Take 12 crystals of two elements. We look for a Young's modulus of 53.4 GPa, with a tolerance of 8.0 GPa. We calculate one crystal after another with optB88-vdW in CP2K. First, the known values. Earlier calculations give each candidate's volume per atom, as listed here.

| candidate | structure | volume per atom (Å³) |
|---|---|---|
| HfSe2 | P6_3/mmc | 25.8 |
| TaN | NiAs type | 10.8 |
| ScPt3 | Cu3Au type | 16.1 |
| Zr2Pd | I4/mmm | 20.3 |
| NbZn3 | Cu3Au type | 15.4 |
| AuCl | P4_2/ncm | 25.1 |
| HfZn | CsCl type | 18.0 |
| LuS | rock salt | 19.3 |
| RuSe2 | CdI2 type | 20.5 |
| MgS | rock salt | 18.0 |
| ReTe2 | P6_3/mmc | 27.8 |
| ScPd3 | Cu3Au type | 16.0 |

Earlier results give us a hint for crystals of two elements. Those with a larger volume per atom mostly have a lower Young's modulus. We let this guide the choice.

The first candidate is HfZn. Its Young's modulus comes out at 120.0 GPa.

Too high. We move to RuSe2, whose volume per atom is larger at 20.5 Å³. That gives 53.6 GPa.

This meets 53.4 GPa within the tolerance. So the search has found its crystal.